Using VASP with PBE, I determine at which strain along [100] under uniaxial stress the transverse strain of Si2GeC5 (Cm) is -0.10 %, to within 0.02 %. The protocol allows runs at -2, -1, +1 and +2 % and at no other settings.

Run 1 is at +2 %. It gives -0.21 %. The last run left the value too low. Given that a crystal that is stretched in one direction usually shrinks across it, the next setting should be +1 %. With it I get -0.11 %. This is within the tolerance, so I stop here.